The question for this entry: which of 11 crystals that contain magnesium has a band gap of 3.18 eV, within 0.10 eV? We calculate the band gap with PBE in the unnamed code, one candidate at a time.

The following table collects the formation energy of the candidates from earlier calculations.

```
candidate   structure  formation energy (eV/atom)
Mg2Hg2SeS3        R3m                      -0.751
CaMg2HgSe4        R3m                      -1.084
MgO         rock salt                      -2.683
Mg3Sn        P6_3/mmc                      -0.111
CaMg2HgO4         R3m                      -2.021
Mg4ZnO5          R-3m                      -2.401
MgMn6Sn6       P6/mmm                      -0.002
Mg5Al3           Amm2                       0.013
Mg2ZnCdSe4         Pm                      -0.952
Mg2Al3InO8         Cm                      -2.583
Na2MgMn3O8       R-3m                      -1.870
```

Among crystals that contain magnesium, a higher formation energy mostly goes with a smaller band gap, according to earlier results. This tells us where to look first.

We begin with Mg5Al3 and obtain 0.00 eV. Since we fell short, we look for a lower formation energy. CaMg2HgO4, at -2.021 eV/atom, gives 1.22 eV. That is too low, so next we take a crystal with a lower formation energy: MgO, whose formation energy is -2.683 eV/atom. It gives 4.46 eV. Fitting a straight line to the last two results gives an estimated formation energy of -2.421 eV/atom. Mg4ZnO5, at -2.401 eV/atom, is the best match left. It yields 3.24 eV. That is within the tolerance, so this is the crystal we were looking for.